The question is at which shear strain between [110] and [001] the mean nearest-neighbour distance of AlCo3C (Pm-3m) reaches 1.990 Å, within 0.001 Å. I answered it with PBEsol calculations in Quantum ESPRESSO 7.5. Runs are restricted to the following settings: 0, +1.5, +3 and +4.5 %.

The first run, at +4.5 %, gives 1.982 Å.

The first result, taken at the outermost setting, was under the target. The search can only move one way from there, so +1.5 % followed, giving 1.988 Å.

The straight line through the two most recent points crosses the target at about +0.5 %. Running at 0 %, the nearest option, gives 1.990 Å.

That is within the tolerance, so the search stops here.